Calculations at the PBEsol level in GPAW are used here to find at which biaxial strain in the (001) plane the mean nearest-neighbour distance of ZnCd3Te2Se2 (Pm) equals 2.574 Å, within 0.001 Å. For now, the runs are limited to the settings -2.25, -1.5, -0.75 and 0 %.

The search begins at 0 %, which gives 2.586 Å. At present the value is too high. Physics tells us that stretching a crystal usually moves its atoms apart, so −0.75 % comes next. Its result is 2.580 Å.

A straight line through the last two runs reaches the target at about −1.50 %. The nearest available setting is −1.5 %, which gives 2.573 Å. This meets the target: at −1.5 % the value is 2.573 Å, after three runs.